The task: find the biaxial strain in the (100) plane at which Co2NiPt (Amm2) has a mean nearest-neighbour distance of 2.46 Å, within 0.01 Å. We calculate with PBEsol in Quantum ESPRESSO. We treat the settings as a discrete list: -4.5, -3, -1.5 and 0 %. A run at any value outside this list is not possible.

We begin at 0 %, which gives 2.48 Å. The last value is too high, and stretching a crystal usually moves its atoms apart. So we step to -1.5 %, where the calculation returns 2.46 Å. The result matches 2.46 Å within the tolerance, which ends the search.